We want to find, among 10 crystals that contain tin, one with a Debye temperature of 141.0 K give or take 10.0 K. Each candidate is calculated in turn using UPET 0.3.1 with PET-OMAD-S. Each candidate's mean atomic mass is available from the outset and is listed below.

\begin{tabular}{lrr}
\hline
candidate & structure & mean atomic mass (u) \\
\hline
HfTi3Ni4Sn4 & P-43m & 86 \\
PtSn2 & fluorite & 144 \\
Si3Ge2SnC2 & Cmm2 & 47 \\
Mg4Si2GeSnN8 & P1 & 29 \\
CdAg2SnTe3S & Cc & 108 \\
CdSnTeSe & P4/mmm & 109 \\
ZrTi3Ni4Sn4 & P-43m & 79 \\
Mg2Cu2SnSb & P-4m2 & 69 \\
WSn3O8 & Immm & 56 \\
ZrSnS4 & Imma & 56 \\
\hline
\end{tabular}

In earlier results for crystals that contain tin, the Debye temperature was mostly lower where the mean atomic mass was higher. We use that to pick the next candidate.

1. We start with WSn3O8, which gives 453.1 K.
2. The result is above the target. Next is CdSnTeSe, whose mean atomic mass is higher at 109 u, and it comes out at 211.5 K.
3. Above target. Going to a higher mean atomic mass, we calculate PtSn2 (144 u) and get 138.8 K.

That matches 141.0 K within the tolerance, so this crystal is the one, found after three runs.